Goal: one of 9 crystals that contain molybdenum with a Young's modulus of 337.3 GPa, within 7.0 GPa. Candidates are calculated singly with PET-OMAD-S in UPET 0.3.1.

I list below the known volume per atom of the candidates, as obtained in earlier calculations.

| candidate | structure | volume per atom (Å³) |
|---|---|---|
| AgMo3 | P2/m | 15.57 |
| Cr3Mo | Fm-3m | 12.24 |
| Ta2Mo | CdI2 type | 16.81 |
| NbV4Mo | F-43m | 14.21 |
| MoP2 | C2/m | 14.32 |
| Ta3ZnMo3Ge | R3 | 15.67 |
| Mo2BAs | P-6m2 | 13.28 |
| Nb3MoN4 | Pm-3m | 10.36 |
| ZrNb3Mo2N6 | P3m1 | 10.58 |

In earlier results for crystals that contain molybdenum, the Young's modulus mostly went down when the volume per atom went up. This guides the search. The first candidate is Cr3Mo, with a Young's modulus of 245.2 GPa. Below the target. A crystal with a smaller volume per atom comes next, Nb3MoN4 with 10.36 Å³, giving 342.1 GPa. That matches the target of 337.3 GPa within the tolerance, and I stop after two runs.